The task is to find, among 11 point defects in crystals that contain nitrogen, one with a maximum gap near the Fermi level of 1.329 eV ± 0.050 eV. The candidates are calculated one after another with r2SCAN in the unnamed plane-wave code. The table below gives the distance to the site's neighbours of every candidate, taken from earlier calculations.

```
candidate   crystal structure                      defect  mean distance to neighbours (Å)
Al2Ga3InN6                 Cm   O-doped, cell of 36 atoms                            1.994
Al2InN3                    Cm   O-doped, cell of 36 atoms                            2.011
ScAlN2                     Cm  Si-doped, cell of 36 atoms                            2.007
Ge2SnN4                P2_1/m  Sb-doped, cell of 42 atoms                            2.016
ScN                 rock salt  Cd-doped, cell of 54 atoms                            2.370
Si3N4                  P6_3/m                    8.33% Pb                            2.045
YN                  rock salt  Sr-doped, cell of 54 atoms                            2.575
PtN2                     Pa-3  Pb-doped, cell of 48 atoms                            2.221
Sc3Ga2InN6                 Cm  Si-doped, cell of 24 atoms                            2.022
Y2ScInN4                   Cm                      25% Ba                            2.635
MgSiN2                 Pna2_1  Sb-doped, cell of 32 atoms                            2.407
```

For point defects in crystals that contain nitrogen, earlier results suggest that a larger distance to the site's neighbours usually comes with a smaller maximum gap near the Fermi level, so the choice follows that trend.

First, Si-doped Sc3Ga2InN6 is calculated, with a maximum gap near the Fermi level of 1.750 eV. This is too high, so a crystal with a larger distance to the site's neighbours is taken next: Pb-doped PtN2, with 2.221 Å. It gives 1.330 eV. The search ends here after two runs: this crystal meets the target.